Target minimum direct gap among crystals that contain magnesium

Goal: a minimum direct gap of 0.853 eV ± 0.100 eV among 12 crystals that contain magnesium. Candidates are calculated one by one (PBE+D3, CP2K). Each structure was first relaxed with PBEsol.

Candidates with their known mean atomic mass:

<table>
<tr><th>candidate</th><th>structure</th><th>mean atomic mass (u)</th></tr>
<tr><td>MgSiN2</td><td>Pna2_1</td><td>20</td></tr>
<tr><td>MgZn4CdO6</td><td>C2</td><td>41</td></tr>
<tr><td>Mg3Al2N4</td><td>C2/c</td><td>20</td></tr>
<tr><td>MgZnCdO3</td><td>P3m1</td><td>42</td></tr>
<tr><td>Mg5Zn2O7</td><td>C2/m</td><td>26</td></tr>
<tr><td>Mg2ZnO3</td><td>P-3m1</td><td>27</td></tr>
<tr><td>Mg2Zn2Te3Se</td><td>Pm</td><td>80</td></tr>
<tr><td>MgSiO3</td><td>C2/c</td><td>20</td></tr>
<tr><td>Mg2ZnO3</td><td>Immm</td><td>27</td></tr>
<tr><td>Mg3Zn5Se4S4</td><td>Pm</td><td>53</td></tr>
<tr><td>MgZnO2</td><td>Cm</td><td>30</td></tr>
<tr><td>MgZnSi2N4</td><td>P2_1</td><td>25</td></tr>
</table>

Among crystals that contain magnesium, a higher mean atomic mass has mostly gone with a smaller minimum direct gap in earlier results, and the choice follows this.

The first candidate is Mg2ZnO3 (P-3m1), with a minimum direct gap of 3.094 eV. To come down, the search turns to a higher mean atomic mass: Mg3Zn5Se4S4 (mean atomic mass 53 u) yields 1.875 eV. A straight line through the last two results puts the target at a mean atomic mass of about 75 u. Nearest among those left is Mg2Zn2Te3Se (80 u), which gives 0.836 eV. So this crystal is the one sought.